# Screening crystals that contain germanium for a target band gap

Using RPBE+D3 in VASP 6.6.1, candidates from 11 crystals that contain germanium are calculated in turn to find a band gap of 1.15 eV, within 0.10 eV. These calculations use structures previously relaxed with PBEsol.

The mean atomic mass is already known for every candidate and is listed below.

| candidate | structure | mean atomic mass (u) |
|---|---|---|
| Sr2Ca2GeSn | Pmn2_1 | 74.5 |
| In2SiGeO7 | Cm | 40.2 |
| Na3AlGeSe | Ima2 | 41.3 |
| GeSnO4 | P-42_1m | 42.6 |
| Si3Ge3N8 | C2 | 29.6 |
| Si3GeC2 | Imm2 | 30.2 |
| Lu2Al2SiGe | Imm2 | 84.1 |
| Sr4Ca4Ge3Sn | Pm | 70.6 |
| Mg2SiGeN4 | Pc | 25.7 |
| Mg4Si2GeSnN8 | P1 | 28.5 |
| Ge3Sn | R3m | 84.1 |

For crystals that contain germanium, earlier calculations found a smaller band gap mostly where the mean atomic mass is higher. The next candidate is picked on that basis. The search begins with Sr4Ca4Ge3Sn, whose band gap is 0.41 eV. Since the value is too low, GeSnO4 is tried next for its lower mean atomic mass of 42.6 u. It gives 1.14 eV. That matches the target of 1.15 eV within the tolerance. Search done after two runs.